# Working out the strain along [111] under uniaxial stress needed for a given maximum zone-centre phonon frequency without LO shift in ZnO (zinc blende)

We used LAMMPS 22 Jul 2025 with rigid-ion Morse to work out which strain along [111] under uniaxial stress gave ZnO (zinc blende) a maximum zone-centre phonon frequency without LO shift of 476.83 cm⁻¹, allowing 0.60 cm⁻¹ either way. Only the settings -0.8, 0, +0.8 and +1.6 % are admissible for the calculations.

At 0 %, the starting point, the calculation gave 472.20 cm⁻¹. Since the result was too low and one run said nothing about the direction, the next run went at -0.8 %. It came out at 476.60 cm⁻¹. This result was close enough to the target of 476.83 cm⁻¹, and the search ended after two runs.